Dependence of the lattice parameter b of CdH6C2 (P2_1/c) on pressure

At what pressure does the lattice parameter b of CdH6C2 (P2_1/c) reach 7.4099 Å within 0.0080 Å? Runs with HSE06+D3 in VASP settle this. Calculations are available only at 0, 0.5, 1 and 2 GPa, so the answer must be chosen from these settings.

In the first run, at 0 GPa, the value obtained is 7.5693 Å. Because pressure usually shortens the lattice parameters, a value that is too high calls for a move to 1 GPa. That setting gives 7.4846 Å. A linear estimate from the last two results puts the target at about 1.88 GPa, so the run is made at 2 GPa, the closest setting available, and gives 7.4046 Å. The target of 7.4099 Å is thereby reached within the tolerance, after three runs in total.